This page records a search for the biaxial strain in the (0001) plane at which the volume per atom of Ga4InSb3P2 (R3m) comes to 26.459 Å³, with a tolerance of 0.060 Å³. All runs use PBEsol in VASP 6.6.1. The set of possible runs is fixed: -1.5, -0.75, 0, +0.75 and +1.5 %.

At 0 %, the first value obtained is 26.154 Å³. The value so far is too low. Since stretching a crystal usually gives it more volume, the next run moves to +0.75 %, which gives 26.450 Å³. The result lies within the tolerance, which ends the search after two runs.